Goal: find which of 10 crystals that contain platinum has a product of resistivity and mean free path of 6.243 ×10⁻¹⁶ Ω m², within 0.200 ×10⁻¹⁶ Ω m². The product of resistivity and mean free path is calculated for one candidate at a time with PBEsol in VASP.

Each candidate and its Fermi velocity, computed earlier:

```
candidate  structure  mean Fermi velocity (×10⁵ m/s)
Au3Pt         I4/mmm                            8.74
Pt2Si         I4/mmm                           10.55
Ni2Pt           Immm                            2.68
AuPt2         I4/mmm                            3.62
TiAlCuPt        P4mm                            3.43
Ag2PtIr       P4/mmm                            3.55
Ni2Pt      CdI2 type                            2.82
Ag3Pt           Pmmm                            7.78
PtRh          P4/nmm                            3.48
Cu3Pt           Imm2                            6.21
```

Guide for the choice: in earlier results for crystals that contain platinum, Fermi velocity and product of resistivity and mean free path mostly rise together, a higher Fermi velocity with a larger product of resistivity and mean free path.

First candidate: Ni2Pt (Immm), with a product of resistivity and mean free path of 5.171 ×10⁻¹⁶ Ω m².

To raise the result, the next crystal has a higher Fermi velocity: AuPt2, at 3.62 ×10⁵ m/s. Its calculation gives 6.229 ×10⁻¹⁶ Ω m².

The search ends here, with this crystal as the answer.